The question is which of 13 crystals that contain sodium has a band gap of 1.327 eV, within 0.100 eV. The band gap is calculated with PBE in FLEUR, one candidate at a time. Before these calculations, the structures had been relaxed with a different method, r2SCAN.

The table below gives the known mean atomic mass of each candidate.

| candidate | structure | mean atomic mass (u) |
|---|---|---|
| NaBiS2 | I4_1/amd | 74.02 |
| NaAuCl2 | P4/mmm | 72.72 |
| NaSn2BiO6 | P4mm | 56.54 |
| NaLaZr2O6 | P4/mmm | 44.03 |
| Rb3NaH4 | Pmmm | 35.43 |
| NaZnSb | P4/nmm | 70.04 |
| NaSrIn2 | Heusler | 85.06 |
| NaMoSO | R3m | 41.75 |
| NaLaZr2O6 | Fm-3m | 44.03 |
| Na3Sb | Pmm2 | 47.68 |
| NaNbO3 | R3m | 32.78 |
| NaHgCl3 | cubic perovskite | 65.99 |
| NaLaSn2O6 | Fm-3m | 49.53 |

Earlier results for crystals that contain sodium show that those with a higher mean atomic mass mostly have a smaller band gap. That is a useful guide when choosing the next candidate.

I started with NaLaSn2O6, which gives 1.754 eV. Too high. A higher mean atomic mass should help, so NaSn2BiO6 is next, with a mean atomic mass of 56.54 u, and it gives 1.330 eV. So this crystal is the one, found after two runs.